The aim is to find the biaxial strain in the (001) plane at which CaTe (rock salt) has a mean nearest-neighbour distance of 3.024 Å to within 0.006 Å, using PBEsol+D3(BJ) in GPAW. We can carry out calculations at -3.6, -2.4, -1.2 and 0 %, and at no other settings.

The first run, at 0 %, gives 3.098 Å. So far the result is too high, and stretching a crystal usually moves its atoms apart. That points to -1.2 %, which gives 3.061 Å. A straight line through the last two runs reaches the target at about -2.4 %. The nearest available setting is -2.4 %, which gives 3.024 Å. At -2.4 % the result, 3.024 Å, meets the target. The search needed three runs.